Biaxial strain in the (0001) plane required for a target in-plane stress in Ti3SiB2 (P6_3/mmc)

This section finds, by PBE calculations in VASP, the biaxial strain in the (0001) plane at which the in-plane stress of Ti3SiB2 (P6_3/mmc) comes within 0.4 GPa of 1.9 GPa. Calculations are available only at -1.6, -0.8, +0.8 and +1.6 %.

The first run, at -1.6 %, gives -4.1 GPa. The result is too low. The next setting, -0.8 %, was taken on the side indicated by the fact that more stretching needs more tensile stress. It gave -1.9 GPa. A straight line through the last two results puts the target near +0.58 %. At +0.8 %, the nearest setting available, the value is 1.8 GPa. This meets the target within the tolerance. No further runs were made.